### Finding the pressure at which GeSb2Se4 (I-4m2) reaches a target density

Using PBE in VASP, we search for the pressure at which the density of GeSb2Se4 (I-4m2) equals 5.667 g/cm³ to within 0.008 g/cm³. The calculations, however, can be carried out only at 0, 0.5, 1 and 1.5 GPa, so any answer has to come from among these settings.

The search opens with a run at 0 GPa, which gives 5.617 g/cm³.

To correct a value that is too low, we use the fact that pressure raises the density. It points to 1 GPa as the next setting, for which we find 5.725 g/cm³.

By a linear estimate from the last two runs, the target should lie at about 0.46 GPa. The run at 0.5 GPa, the nearest setting available, gives 5.672 g/cm³.

That falls within the tolerance, so no further runs are needed, and the search is complete after three runs.

To summarise the procedure, the table lists every run described so far, in the sequence in which it was performed.

| pressure (GPa) | density (g/cm³) |
|---|---|
| 0 | 5.617 |
| 1 | 5.725 |
| 0.5 | 5.672 |